**Screening crystals of four elements by band gap**

Target: a band gap of 7.25 eV, within 0.30 eV. Candidates: 11 crystals of four elements. Each is calculated in turn with PBEsol in ABINIT.

From earlier calculations, the formation energy is known for every candidate:

```
candidate    structure  formation energy (eV/atom)
GeSnTeS         P4/mmm                       -0.19
CsRbHfF6          P3m1                       -3.51
Sr2ZnWO6         Fm-3m                       -2.53
LuScTa2O8           P2                       -3.29
Hf3Co3SiGe2        P-6                       -0.75
KGaSnO4           P6_3                       -1.67
Lu2ScAlO6         I4/m                       -3.33
GaIn3As2N2          Pm                        0.00
CsRbZrF6          P3m1                       -3.47
Ba2LiReO6        Fm-3m                       -2.45
ScCuNF            P3m1                       -1.45
```

The choice is guided by earlier results for crystals of four elements: where the formation energy is higher, the band gap is mostly smaller. For LuScTa2O8, the first candidate, the band gap comes out as 4.09 eV. That is too low, so the next candidate has a lower formation energy: CsRbHfF6, at -3.51 eV/atom. It gives 7.32 eV. The result lies within the tolerance, so this is the crystal being sought.